**Finding the biaxial strain in the (100) plane that gives HfTiC2 (C2/m) a target mean nearest-neighbour distance**

For HfTiC2 (C2/m), we search for the biaxial strain in the (100) plane that gives a mean nearest-neighbour distance of 2.2181 Å within 0.0010 Å, using PET-OMAD-S in UPET. A run is possible at 0, +1.2, +2.4 and +3.6 %, and at no setting in between or beyond.

At 0 %, the first calculation yields 2.1962 Å. Because the value is too low and stretching a crystal usually moves its atoms apart, the search chooses +2.4 % next. That run returns 2.2097 Å. A straight line through the last two runs reaches the target at about +3.9 %. The nearest available setting is +3.6 %, which gives 2.2188 Å. This lies within the tolerance, so the search stops.